This search asks which pressure gives YTaO4 (P-4m2) a lattice parameter a of 3.5475 Å, with a tolerance of 0.0010 Å. The answer comes from a series of calculations with PBEsol in ABINIT 10.8.3. Only 0, 2, 4 and 6 GPa are available as settings for the runs, and any answer must be chosen from among them.

A first run at 4 GPa gives us 3.5294 Å.

Because the current value is too low, we need to push it the other way. Here a basic physical fact helps: pressure usually shortens the lattice parameters. Following it, we choose 0 GPa and obtain 3.5475 Å.

That result is close enough to the target, 3.5475 Å, and the search ends after two runs.